For CoNi3Si3Ge (Pm), the pressure giving a lattice parameter c of 5.6798 Å within 0.0030 Å is located with PBEsol calculations in VASP. Results can be obtained at 0, 1.5, 3 and 6 GPa and at no intermediate or additional settings.

Starting at 0 GPa, the result is 5.6964 Å. It is known that pressure usually shortens the lattice parameters. With the current value too high, 1.5 GPa was therefore chosen next, and 5.6798 Å was obtained. Since the target is reached within the tolerance, the search is complete.